For SnSe (single layer), the biaxial strain in its plane is sought at which the mean nearest-neighbour distance equals 2.709 Å within a tolerance of 0.001 Å. The calculations use PBE in GPAW 26.7.0. At settings other than -0.75, 0, +0.75 and +1.5 %, no runs could be done.

The search begins at +1.5 %, where the result is 2.703 Å. At the outermost setting the first result falls short of the target. The remaining candidates all lie on one side of it, so +0.75 % follows, with the result 2.709 Å. The deviation from the target is now within the tolerance, and the search is concluded.